Which of 10 crystals that contain cobalt has a minimum optical phonon frequency of 38.65 cm⁻¹, within 4.00 cm⁻¹? We calculate the minimum optical phonon frequency one candidate at a time with MACE-MPA-0 in MACE.

From earlier calculations, the candidates have the following values of volume per atom.

| candidate | structure | volume per atom (Å³) |
|---|---|---|
| Co11Pd3 | P3m1 | 12.03 |
| Co5Pd2 | C2/m | 12.36 |
| CrCoAs2 | Pmc2_1 | 14.25 |
| MnCo3Si3Pb | R3 | 13.04 |
| Fe2Co3Ni3 | P-4m2 | 11.25 |
| Nb3Co3Ru5Mo | Pmm2 | 14.28 |
| Co2Cu3 | Immm | 11.55 |
| HfCoSi2Ge2 | R3m | 16.25 |
| Co2Au4Pd3Sb3 | P3m1 | 20.23 |
| Co2NiB | Pnma | 9.39 |

Among crystals that contain cobalt, a larger volume per atom has mostly gone with a lower minimum optical phonon frequency in earlier results. We use this to pick candidates.

Co2NiB comes first, and its minimum optical phonon frequency is 118.45 cm⁻¹.

The value is above the target. The next candidate should have a larger volume per atom. Nb3Co3Ru5Mo has 14.28 Å³, and it gives 39.98 cm⁻¹.

This crystal is the one we were looking for, and the search ends here after two runs.